Screening crystals with the zinc-blende structure for a chosen minimum direct gap

Calculations with HSE03 in VASP 6.6.1 were run on 11 crystals with the zinc-blende structure, one at a time, to find one whose minimum direct gap reached 3.9 eV within 0.1 eV. The calculations started from structures already relaxed with r2SCAN. Candidates, with their mean atomic mass already known:

| candidate | mean atomic mass (u) |
|---|---|
| AuI | 162 |
| BP | 21 |
| HgS | 116 |
| BAs | 43 |
| CuI | 95 |
| GeC | 42 |
| CdS | 72 |
| AgI | 117 |
| TiGe | 60 |
| SnC | 65 |
| ZnSe | 72 |

Earlier results for crystals with the zinc-blende structure showed that those with a higher mean atomic mass mostly had a smaller minimum direct gap. This guided the choice of candidates.

First candidate: HgS. Its minimum direct gap came out as 0.2 eV. Below target, so the search went to BP, whose mean atomic mass of 21 u is lower. Result: 4.1 eV. Fitting a straight line to the last two results pointed to a mean atomic mass of about 26 u. Next was GeC, with 42 u, the nearest available. Result: 4.3 eV. The result for GeC moved away from the target, against the rule of thumb, so the mean atomic mass was not all that counted. The search went on. Result too high. Moved to a higher mean atomic mass with BAs (43 u): 3.9 eV. The value fell within the tolerance, so the search ended with this crystal.